Search over pressure for a target change in volume per atom of TaVSe5 (I4mm)

At which pressure does the change in volume per atom of TaVSe5 (I4mm) come to -6.807 %, within 0.400 %? I used PBEsol calculations in VASP 6.6.1 to find out. The answer has to come from runs at 1, 2, 3 and 4 GPa, as I cannot run at any other setting.

At 2 GPa, the first run gives -4.365 %. Since the result is too high and one run cannot show the direction, I ran a second calculation at 4 GPa. The result is -9.578 %. A straight line through the two latest runs points to about 2.9 GPa. The nearest available setting is 3 GPa, where I obtained -6.706 %. This is within the tolerance, so I ended the search here.